The target is a volume per atom of 12.531 Å³, within 0.600 Å³, and the candidates are 15 crystals of four elements. Calculations with PBEsol in VASP 6.6.1 are run for one of them at a time. For every candidate we already have the mean atomic mass, and the table gives it.

\begin{tabular}{lrr}
\hline
candidate & structure & mean atomic mass (u) \\
\hline
Ca2TaBiO6 & P2\_1/c & 56.61 \\
ZnCd5SeS5 & P2 & 72.23 \\
Hf2VRu2N5 & I4/mmm & 68.01 \\
Sc2Al2GaN5 & C2/m & 28.36 \\
CdSnTeS & P4/mmm & 97.69 \\
Al5SbP2N2 & R3m & 34.66 \\
Li8SiSnO8 & Amm2 & 18.35 \\
VCrSiC & R3m & 35.76 \\
LaYAl2O6 & R-3 & 37.78 \\
K4ZnCd3O6 & P1 & 46.79 \\
IrRuSiGe & P4mm & 98.50 \\
Nb2SnPb3O9 & P4/mmm & 71.34 \\
HfTiRu2O8 & P2/m & 46.37 \\
Al3B2Sb2As3 & R3m & 57.09 \\
Cu2HgGeTe4 & Aem2 & 113.84 \\
\hline
\end{tabular}

We are guided by earlier results for crystals of four elements, in which those with a higher mean atomic mass mostly show a larger volume per atom.

1. For LaYAl2O6, the first candidate, the volume per atom is 10.434 Å³.
2. The value falls short, so we go to HfTiRu2O8, whose mean atomic mass of 46.37 u is higher. We obtain 10.933 Å³.
3. A straight line through the last two results puts the target at a mean atomic mass of about 73.88 u. Of the remaining candidates, ZnCd5SeS5 comes nearest (72.23 u), and it gives 24.298 Å³.
4. The straight line through the two most recent results meets the target at a mean atomic mass near 49.46 u. So K4ZnCd3O6 is next, at 46.79 u, and it gives 17.302 Å³.

Here the search comes to an end, and without a result. What the computations and the guiding rule tell us is that the mean atomic mass of the wanted crystal lies between 46.37 u and 46.79 u. None of the candidates still untried sits in that range. For reference, the closest we got was 10.933 Å³, for HfTiRu2O8, across four runs in total.